This search looked for the biaxial strain in the (001) plane that gave Zr3HfTi2N6 (Amm2) a density of 7.71 g/cm³, within 0.04 g/cm³. The density was calculated with PBEsol, using SIESTA. We were able to run the calculations at -3, -1.5, 0, +1.5 and +3 % and at no other settings.

At 0 %, the first calculation gave 7.89 g/cm³.

At this point the value was too high. From physics, stretching a crystal usually lowers its density. Following this, +1.5 % was run next and gave 7.71 g/cm³.

This met the target of 7.71 g/cm³ within the tolerance, so the search was complete.